Target: a density of 6.96 g/cm³ for BiSbTe2Se (R3m), tolerance 0.01 g/cm³. Variable: strain along [0001] under uniaxial stress. Calculations: PET-MAD-S 1.6+D3(BJ) in UPET 0.3.1. The accessible settings are limited to -2.4, -1.2, 0, +1.2 and +2.4 %.

Starting at +1.2 %, the calculation gives 6.91 g/cm³. Stretching a crystal usually lowers its density. With the value too low, this points to -1.2 % as the next setting. Result: 7.01 g/cm³. A straight line through the last two runs reaches the target at about 0.0 %. The nearest available setting is 0 %, which gives 6.96 g/cm³. This meets the target. Final setting: 0 %. Final value: 6.96 g/cm³. Runs used: three runs.

All runs described above are listed below in the order in which they were made.

| strain (%) | density (g/cm³) |
|---|---|
| 1.2 | 6.91 |
| -1.2 | 7.01 |
| 0 | 6.96 |